The biaxial strain in the (001) plane that gives LaH2 (fluorite) a chosen maximum zone-centre phonon frequency without LO shift

The target is a maximum zone-centre phonon frequency without LO shift of 936.10 cm⁻¹ for LaH2 (fluorite), within 1.00 cm⁻¹. The setting to vary is biaxial strain in the (001) plane. Each run uses PBE in SIESTA 5.4.2. The settings at which a calculation may be performed are restricted to 0, +1, +2 and +3 %.

The first run is at 0 %. It gives 945.78 cm⁻¹. An end setting was tried first, and the value was too high. The remaining settings all lie on one side of it. Next comes +1 %, which gives 936.72 cm⁻¹. This result is within the tolerance. In total the search used two runs.